**Finding a target formation energy among crystals of space group P-6m2**

Candidates come from a set of 9 crystals of space group P-6m2, and HSE06 calculations in the unnamed plane-wave code give the formation energy of each in turn until one reaches -1.31 eV/atom, within 0.02 eV/atom.

Earlier calculations provide the following values of the mean nearest-neighbour distance for the candidates.

```
candidate   mean nearest-neighbour distance (Å)
LaZnAl                                    2.884
Ti3MoN4                                   2.123
ZrNi6Si4                                  2.298
Ta3WN4                                    2.202
Sr2NiCuAs2                                2.674
Sr2NiCuSb2                                2.830
Ta3MoN4                                   2.201
Zr5C2N3                                   2.321
Cr6GeSn                                   2.412
```

Among crystals of space group P-6m2, a larger mean nearest-neighbour distance mostly goes with a higher formation energy, according to earlier results. The search uses this to choose among the candidates.

We start with Cr6GeSn, which gives 0.93 eV/atom. To bring the result down toward the target, we choose a smaller mean nearest-neighbour distance: Ti3MoN4 with 2.123 Å, giving -1.31 eV/atom. This crystal matches the target of -1.31 eV/atom, so no further candidate is needed.